Calculations with HISS+SOC in the unnamed plane-wave code are used to find a biaxial strain in the (110) plane for AlAgTe2 (I-42d). At that setting, the minimum direct gap should equal 2.141 eV within 0.008 eV. The structures used here come from an earlier relaxation with r2SCAN. Calculations are available only at the following settings: -1.6, -0.8, 0, +0.8 and +1.6 %.

We begin at 0 %. The result is 2.247 eV. This is too high. One run does not show which way to go. A second run is therefore made at +0.8 %. It gives 2.202 eV. Drawing a straight line through the last two points, we expect the target near +1.88 %. The run at +1.6 %, the nearest setting, gives 2.145 eV. This meets the target. At +1.6 %, the value is 2.145 eV, close enough to 2.141 eV. The search took three runs.